# Tuning the minimum optical phonon frequency of BN (R3m) by pressure

This search determines the pressure that gives BN (R3m) a minimum optical phonon frequency of 741.3 cm⁻¹ within 1.0 cm⁻¹. Each run is an r2SCAN+rVV10 calculation in VASP 6.6.1. No runs can be made at settings other than 0, 1.5, 3 and 4.5 GPa.

At 0 GPa, the first calculation gives 761.8 cm⁻¹. The first run used the setting at one end of the range. Its value was too high. Only settings on one side are left, so 1.5 GPa is next. It gives 754.2 cm⁻¹. A straight line through the last two runs reaches the target at about 4.0 GPa. The nearest available setting is 4.5 GPa, which gives 740.9 cm⁻¹. This is within the tolerance, and the search ends here.

For reference, all runs are tabulated below in the order of execution.

```
pressure (GPa),min. optical phonon at Γ (cm⁻¹)
0,761.8
1.5,754.2
4.5,740.9
```